## Adjusting the lattice parameter b of Cu2HgSnTe4 (Fmm2) by share of Cu replaced by Ag

For Cu2HgSnTe4 (Fmm2), the task is to locate the share of Cu replaced by Ag that gives a lattice parameter b of 8.871 Å, with a tolerance of 0.010 Å. The runs are done with PET-MAD-S 1.6 in UPET. It is worth keeping in mind that the runs are limited to a fixed set of settings, namely 0, 25, 50, 75 and 100 %.

A first calculation at 25 % yields 8.966 Å. We are above the target, and with only one run the way forward is not clear. At 75 % the value is 9.114 Å. That step went in the wrong direction. A run on the other side, at 0 %, yields 8.875 Å. Since this lies within the tolerance, no further runs are needed. In total the search took three runs.